This part searches for a value of the biaxial strain in the (0001) plane that brings the minimum direct gap of WS2 (P6_3/mmc) to 2.37 eV. Results within 0.03 eV count as a match. The method is GFN1-xTB, and the program is tblite. The calculations can only be done at -1.5, 0, +1.5 and +3 %.

A first run is made at 0 %. It gives 2.15 eV. This value is too low. One run does not show which way to go. So a second run is made at +3 %. It gives 1.69 eV. Following a straight line through the last two points, the target lies near -1.4 %. The next run is therefore at -1.5 %. It gives 2.36 eV. This is within the tolerance. The search is complete.